This part looks for a crystal among 14 films with (110) faces that contain lead whose surface energy is 1.10 J/m², with a tolerance of 0.03 J/m². Candidates are calculated one after the other with PBEsol, using Quantum ESPRESSO.

For each candidate, the mean nearest-neighbour distance has been calculated before, and the values are given in the table below.

```
candidate	crystal structure	film	mean nearest-neighbour distance (Å)
PdPb4(110)	Ccce	11.8 Å	2.80
YAuPb(110)	half-Heusler	4.8 Å	2.81
NbCoPb(110)	half-Heusler	8.5 Å	2.44
Pb3SeS2(110)	I4/mmm	9.0 Å	2.88
PbS(110)	rock salt	6.3 Å	2.87
PbO2(110)	rutile	10.6 Å	2.13
Pb2SeS(110)	P4/mmm	9.0 Å	2.91
Fe2RuPb(110)	Heusler	6.5 Å	2.60
PbSe(110)	rock salt	8.6 Å	2.85
SnPbTe2(110)	P4/mmm	9.6 Å	3.08
Li2AgPb(110)	F-43m	7.0 Å	2.74
PbTe(110)	rock salt	9.1 Å	3.04
Sn4PbSe5(110)	I4/mmm	12.0 Å	2.80
Pb5TeS4(110)	I4/m	13.4 Å	2.77
```

For films with (110) faces that contain lead, previous calculations suggest that a larger mean nearest-neighbour distance usually goes together with a smaller value of the surface energy. The search made use of this trend. Starting with Pb5TeS4(110), the surface energy comes out as 0.35 J/m². This is too low, so the next candidate has a smaller mean nearest-neighbour distance: NbCoPb(110), with 2.44 Å. It gives 1.99 J/m². A straight line through the two latest results points to a mean nearest-neighbour distance near 2.62 Å. The remaining candidate closest to this is Fe2RuPb(110) (2.60 Å). The calculation yields 1.10 J/m². With this value inside the tolerance, this crystal is the one that was looked for.